We looked for the thickness of a film with (100) faces that brings the mean nearest-neighbour distance of RuB2 (Pmmn) to 1.85 Å (tolerance 0.01 Å), calculating with PET-OMat-S in UPET. We can carry out calculations at 5.7, 10, 14.3 and 18.5 Å, and at no other settings.

The run at 10 Å comes out at 1.89 Å. That is too high, and one run does not show which way to go, so we tried 14.3 Å next, which gives 1.90 Å.

Wrong direction: the other side, at 5.7 Å, yields 1.85 Å. This is close enough to 1.85 Å, and the search ends after three runs.